**Matching a target substitution energy within silver-doped crystals**

Among 9 silver-doped crystals, one with a substitution energy of 0.8 eV is sought. The tolerance is 0.1 eV. Calculations use r2SCAN in the unnamed code and cover one candidate per run. The distance to the site's neighbours of each candidate is known from earlier calculations. The values are listed below.

```
candidate	crystal structure	defect	mean distance to neighbours (Å)
Na2Be2O3	P2_1/c	Ag-doped, cell of 28 atoms	2.3354
Cu3Ge	P6_3/mmc	Ag-doped, cell of 24 atoms	2.6780
CdGeAs2	I-42d	Ag-doped, cell of 40 atoms	2.5652
LuScPt2Bi2	R3m	Ag-doped, cell of 24 atoms	2.9067
MgSe	zinc blende	Ag-doped, cell of 54 atoms	2.6357
MgS	P6_3mc	Ag-doped, cell of 32 atoms	2.5248
Mg6AlSn	P-6m2	Ag-doped, cell of 24 atoms	3.0667
Cu3SbTe4	I-42m	Ag-doped, cell of 32 atoms	2.7361
Ta2Si	I4/mcm	Ag-doped, cell of 24 atoms	3.0282
```

Among silver-doped crystals, a larger distance to the site's neighbours mostly goes with a lower substitution energy. Earlier results show this. The search uses it as a guide.

First, Ag-doped MgSe is tried. Its substitution energy is 3.8 eV. Too high. The next pick is Ag-doped Mg6AlSn, whose distance to the site's neighbours is larger, at 3.0667 Å. It gives 0.0 eV. The last two results define a straight line. It reaches the target near a distance to the site's neighbours of 2.9760 Å. Ag-doped Ta2Si is the nearest candidate left, at 3.0282 Å. It gives 2.4 eV. After three runs, the search is closed without a result. By the guiding rule and the values obtained, the wanted crystal should have a distance to the site's neighbours between 3.0282 Å and 3.0667 Å. No remaining candidate has a distance to the site's neighbours in that range. The nearest value came from Ag-doped Mg6AlSn, at 0.0 eV.